The biaxial strain in the (0001) plane is sought at which Ga3InSbN3 (P3m1) has a density of 6.195 g/cm³ (tolerance 0.010 g/cm³). Runs are done with rVV10 in the unnamed plane-wave code. The search is confined to -2.4, -1.6, -0.8 and 0 %, since runs are possible at these settings only.

A first run at -1.6 % gives a value of 6.278 g/cm³.
Status: the value is too high. It is known that stretching a crystal usually lowers its density. Setting -0.8 % lies on the side this indicates, and its result is 6.191 g/cm³.
The search ends here, since the result is close enough to the target. Total: two runs.